How the strain along [110] under uniaxial stress is chosen to give AlP (zinc blende) a wanted isotopically pure lattice thermal conductivity at 300 K

For AlP (zinc blende), an isotopically pure lattice thermal conductivity at 300 K of 106.7 W/(m K) is wanted, with a tolerance of 0.4 W/(m K). The strain along [110] under uniaxial stress is changed from run to run, and the isotopically pure lattice thermal conductivity at 300 K is calculated each time with r2SCAN in VASP 6.6.1. The choice of settings is limited, since a run can be set up only at -1, 0, +1 and +2 %.

At 0 %, the first run gives 109.2 W/(m K). The result is too high, but with only one run it is not known which way the setting should be changed. A second run is therefore made at -1 %, and 109.8 W/(m K) is obtained. The last step went in the wrong direction, so the next run is made on the other side, at +1 %. It gives 107.8 W/(m K). A linear estimate from the last two runs puts the target at about +2.1 %. Since the nearest setting that can be used is +2 %, the next run is made there. It gives 106.0 W/(m K). No available setting gives a result within the tolerance. The target, 106.7 W/(m K), falls between the results of +1 % and +2 %, which are adjacent settings. Of these, +2 % comes closest, with 106.0 W/(m K). If a straight line is drawn between the two results, it meets the target at roughly +1.6 %.